Searching crystals of three elements for a target mean nearest-neighbour distance

The aim is a mean nearest-neighbour distance of 2.047 Å, within 0.020 Å, among 10 crystals of three elements. Each candidate gets its own PBEsol calculation in the unnamed plane-wave code.

The mean atomic mass of each candidate is already known and is listed below.

| candidate | structure | mean atomic mass (u) |
|---|---|---|
| Bi2Se2S | Pnma | 121.6 |
| Cd6Se5S | P3m1 | 91.8 |
| MgScAu2 | Heusler | 115.8 |
| Ni8PC | P4/mmm | 51.3 |
| Ga7As6P | R3m | 69.2 |
| NaInTe2 | I4/mcm | 98.3 |
| Ta2SiGe | Cmmm | 115.7 |
| Al2Cu3Ru3 | R-3m | 68.5 |
| Cs2PbS3 | Cmcm | 94.9 |
| HgCdTe2 | P-4m2 | 142.1 |

Among crystals of three elements, a higher mean atomic mass has mostly gone with a larger mean nearest-neighbour distance in earlier results, so the choice is made with that in mind.

Starting with Cs2PbS3, the result is 2.842 Å. Above target, so the next pick is Ni8PC, whose mean atomic mass, 51.3 u, is lower. Result: 2.040 Å. Close enough to 2.047 Å. This crystal is the one, found after two runs.